We want the biaxial strain in the (0001) plane at which AlGaSeS (P3m1) has a minimum direct gap of 2.84 eV, to within 0.05 eV. The runs below use HSE06@PBE in GPAW 26.7.0. Structural relaxation was done separately, with PBE+D3(BJ), ahead of the calculations reported here. Keep in mind that the calculations are available at -1.2, 0, +1.2 and +2.4 % and at no other settings.

Starting at 0 %, we obtain 2.52 eV. Since the value is too low and one run says nothing about direction, we add a run at +1.2 %, which yields 2.22 eV. From a linear estimate through the last two points, the target should be reached at roughly -1.3 %. Running at the nearest setting, -1.2 %, gives 2.83 eV. This falls inside the tolerance, so no further runs are needed. In total the search took three runs.